This search concerns W2Mo3N5 (P-6m2) and its mean nearest-neighbour distance. The target is 2.1693 Å, with a tolerance of 0.0008 Å. The setting to vary is the biaxial strain in the (0001) plane, and the runs use PBEsol in VASP. Calculations are available only at -1.6, -0.8, 0, +0.8 and +1.6 %.

At -1.6 %, the first run gives 2.1520 Å. The last value was too low. It is known that stretching a crystal usually moves its atoms apart. We therefore try 0 %. With this setting the result is 2.1608 Å. A linear estimate from the last two runs puts the target near +1.55 %. The closest setting that can be used is +1.6 %. The run there gives 2.1690 Å. The result falls inside the tolerance. The search is complete.